Tuning the density of B2PN (Pmm2) by pressure

Here the pressure is varied until the calculated density of B2PN (Pmm2) lies within 0.005 g/cm³ of 2.344 g/cm³. All runs use PBE+D3(BJ) in VASP. No runs can be made between the listed settings, which are 0, 0.5, 1 and 1.5 GPa.

The search begins at 1 GPa, where the calculation gives 2.380 g/cm³.

It is known that pressure raises the density. With the value so far too high, the workflow continues on the side this indicates and calculates 0 GPa, which yields 2.309 g/cm³.

The linear estimate from the last two runs is about 0.49 GPa. Taking the nearest available setting, 0.5 GPa, the calculation gives 2.347 g/cm³.

This meets the target within the allowed tolerance, and the search ends with three runs in total.